Among 12 crystals of space group P6_3/mmc that contain sulfur, the aim is an elastic constant C13 of 49 GPa within 6 GPa. Candidates are calculated one after another with PBEsol in VASP. Known values of formation energy, from earlier calculations, are collected in the table below for all candidates.

| candidate | formation energy (eV/atom) |
|---|---|
| KLiS | -1.199 |
| Ga2CS | 0.261 |
| RbLiS | -1.168 |
| AlInS3 | -0.762 |
| CsLiS | -1.162 |
| KNbS2 | -1.284 |
| Cs2S | -1.004 |
| Nb2SN | -1.075 |
| AlAuS2 | -0.743 |
| GaCuS2 | -0.387 |
| NaLiS | -1.175 |
| Nb2SiS | -0.620 |

Earlier results for crystals of space group P6_3/mmc that contain sulfur show that those with a higher formation energy mostly also have a higher elastic constant C13. This guides the choice of candidates.

1. For KLiS, the first candidate, the result is 15 GPa.
2. For Cs2S, chosen for its higher formation energy of -1.004 eV/atom after a result that was too low, the calculation gives 8 GPa.
3. Against the rule of thumb, Cs2S moved the result away from the target. Clearly the formation energy is not the only factor, and the search goes on. The next candidate, AlAuS2, has a higher formation energy (-0.743 eV/atom), as the last result was too low. It gives 56 GPa.
4. The last two results, joined by a straight line, point to a formation energy of about -0.781 eV/atom. Taking AlInS3 (-0.762 eV/atom), the closest remaining, gives 48 GPa.

This is the crystal that was looked for, and the search ends here.